**A screen of crystals that contain barium by elastic constant C11**

The aim is to find, among 14 crystals that contain barium, a crystal whose elastic constant C11 is 186.5 GPa to within 10.0 GPa. Candidates were calculated one after another using SevenNet-0 in SevenNet 0.13.0. For each candidate, the volume per atom has already been calculated. These values are collected below.

| candidate | structure | volume per atom (Å³) |
|---|---|---|
| Ba2TiNbTe6 | P-3m1 | 32.2 |
| Ba2CaHf3O9 | P-3m1 | 14.5 |
| Ba2ZrRuO6 | P4/mmm | 14.5 |
| BaZn | CsCl type | 34.9 |
| Ba2HgPdO4 | P4/mmm | 20.3 |
| Ba4TlCdSn2 | R-3m | 39.0 |
| BaZrTe3 | P6_3/mmc | 34.4 |
| BaZrAl2O6 | P4/mmm | 10.9 |
| BaLaNi2O6 | P4/mmm | 12.2 |
| Ba2TiNbS6 | P-3m1 | 23.7 |
| Ba2TeO | R-3m | 31.6 |
| BaHfAl2O6 | P4/mmm | 10.8 |
| BaAlGaH2O3 | P-62c | 13.4 |
| BaAl2AuGe | I4mm | 23.0 |

Within crystals that contain barium, the volume per atom and the elastic constant C11 have mostly moved in opposite directions in earlier results, those with a larger volume per atom having a lower elastic constant C11. The next candidate is chosen accordingly.

1. A first calculation on Ba4TlCdSn2 yields 30.2 GPa.
2. As the result falls short of the target, the search moves to a smaller volume per atom. The next candidate, Ba2TiNbS6 (23.7 Å³), yields 67.5 GPa.
3. The value lies below the target. BaLaNi2O6, whose volume per atom is smaller at 12.2 Å³, is therefore calculated next and gives 205.7 GPa.
4. Linear estimate from the last two points: target at a volume per atom of about 13.8 Å³. Closest remaining candidate: BaAlGaH2O3, at 13.4 Å³. Result: 125.0 GPa.

No untried candidate has a volume per atom in the range from 12.2 Å³ to 13.4 Å³, which is where the results so far and the guiding rule place the wanted crystal. The search therefore stops here. The nearest value obtained was 205.7 GPa, for BaLaNi2O6.